We search 13 crystals of four elements for a crystal with an effective electron mass of 0.95 mₑ, accepting deviations up to 0.04 mₑ. Each candidate is calculated separately with GLLB-SC in GPAW 26.7.0. The crystal structures were taken from an earlier relaxation with PBEsol.

The following table lists the minimum direct gap of each candidate, as known from earlier calculations.

```
candidate	minimum direct gap (eV)
LiNbZnO4 (P4_122)	5.37
YSc2In2N5 (Immm)	2.92
ZnCd3Se3S (Cm)	1.58
Ba2CaWO6 (Fm-3m)	5.19
LiZnPO4 (I-4)	8.19
ZrGePb2N4 (Cm)	3.66
MgCdHgSe3 (P3m1)	1.01
SrCdBiF (P4/nmm)	0.98
BaLiGaP2 (I-4m2)	1.52
Cs2LiYCl6 (Fm-3m)	8.43
Zn2Cd4Te5Se (Pmm2)	1.41
Cd6TeSeS4 (R3)	1.80
AlB2BiO6 (C2)	7.37
```

Among crystals of four elements, a larger minimum direct gap has in earlier results mostly gone together with a larger effective electron mass. The search uses this to decide which candidate to try.

For ZrGePb2N4, with which the search opens, the result is 0.58 mₑ. Because the last result is too low, we move to LiNbZnO4, whose minimum direct gap of 5.37 eV is larger. The calculation yields 0.89 mₑ. The result is below the target, so we continue with AlB2BiO6, a candidate with a larger minimum direct gap (7.37 eV), and obtain 0.95 mₑ. This crystal thus meets the target within the tolerance, which concludes the search after three runs.